Finding the strain along [100] under uniaxial stress that gives Al6CoIr5 (Cmmm) a chosen transverse strain

The aim is to find the strain along [100] under uniaxial stress that gives Al6CoIr5 (Cmmm) a transverse strain of −0.24 %, to within 0.05 %. Runs with PBE in VASP settle the question. Runs are available only at the following settings: -2, -1, +1 and +2 %.

The search starts at +2 %, which gives −0.50 %. So far the result is too low. It is known that a crystal that is stretched in one direction usually shrinks across it, which points the search toward −1 %. That run gives 0.28 %. A linear estimate from the last two runs points to about +1.0 %. The run is made at +1 %, the nearest available setting, and yields −0.26 %. That falls within the tolerance, which completes the search in three runs.

All runs from this section are collected below, in the order in which they were made.

| strain (%) | transverse strain (%) |
|---|---|
| 2 | −0.50 |
| −1 | 0.28 |
| 1 | −0.26 |